### Search among crystals that contain sodium for a given refractive index

Among 12 crystals that contain sodium, we search for one with a refractive index of 2.107, within 0.040. Candidates are calculated one at a time with r2SCAN in the unnamed plane-wave code. The table lists the band gap of the candidates, taken from earlier calculations.

| candidate | structure | band gap (eV) |
|---|---|---|
| K2Na3Cl5 | I4/mmm | 5.639 |
| NaAlS2 | I-42d | 4.356 |
| NaSnP | P6_3mc | 0.876 |
| NaCdAgSiS4 | I-4 | 1.917 |
| NaTi2BiO6 | R3 | 3.091 |
| Na2SO4 | Fddd | 5.938 |
| Na2MoO4 | spinel | 4.863 |
| K2Na3Br5 | I4/mmm | 4.803 |
| Na2BeSnS4 | I-4 | 2.898 |
| Na2TaNbO6 | R-3 | 2.816 |
| NaTaO2 | P6_3/mmc | 1.828 |
| Na3SbSe3S | R3m | 1.573 |

For crystals that contain sodium, earlier results show that a larger band gap mostly goes with a lower refractive index, and the choice of candidates follows this. The first candidate is Na2TaNbO6, with a refractive index of 2.262. To lower the result, Na2BeSnS4 is chosen for its larger band gap of 2.898 eV. It gives 2.108. This lies within tolerance, so this crystal is the one sought.